Setting the minimum direct gap of MgZnO2 (R3m) through the biaxial strain in the (0001) plane

I search for the biaxial strain in the (0001) plane that gives MgZnO2 (R3m) a minimum direct gap of 1.627 eV, within 0.004 eV. The runs use PBEsol in VASP. I can run the calculations at -2.4, -1.2, 0, +1.2 and +2.4 % and at no other settings.

The first run, at +1.2 %, gives 1.573 eV. Too low so far, and one point does not show which way to move. A second run at 0 % gives 1.599 eV. From the last two runs, a linear estimate gives about −1.3 %. The nearest available setting is −1.2 %, and there I get 1.617 eV. A straight line through the last two runs reaches the target at about −1.9 %. The nearest setting available is −2.4 %, and it gives 1.627 eV. That result is close enough to 1.627 eV, and the search ends after four runs.